The goal is a minimum direct gap of 3.149 eV, within 0.090 eV. We test 14 crystals that contain bismuth one by one, using r2SCAN+rVV10 in VASP 6.6.1. We already know the mean atomic mass of all candidates. The table shows it.

```
candidate           structure  mean atomic mass (u)
Bi2Se3                   R-3m                   131
PbBi2Te4                 R-3m                   162
VBiC2                     R3m                    71
GeBiSbTe4                C2/m                   131
BiSbSe3                   R3m                   114
Sr2TaBiO6                Pmm2                    66
Bi2O3                   Fd-3m                    93
GeBi2Sb2S7               P3m1                    80
GeBi2Sb2Te7              P3m1                   136
Ge2Bi2Se5               P-3m1                   106
Ca2TaBiO6                Pmm2                    57
NbPb2BiO6                Pmm2                    81
ScAl2BiO6               I-42m                    40
AlBiO3       cubic perovskite                    57
```

This trend holds for crystals that contain bismuth in earlier results: a higher mean atomic mass mostly means a smaller minimum direct gap. It guides the next choice. The first candidate is Bi2Se3. Its minimum direct gap comes out at 0.589 eV. Since the value is too low, we try ScAl2BiO6. Its mean atomic mass of 40 u is lower. The result is 3.183 eV. The result is close enough to 3.149 eV, so this is the crystal looked for.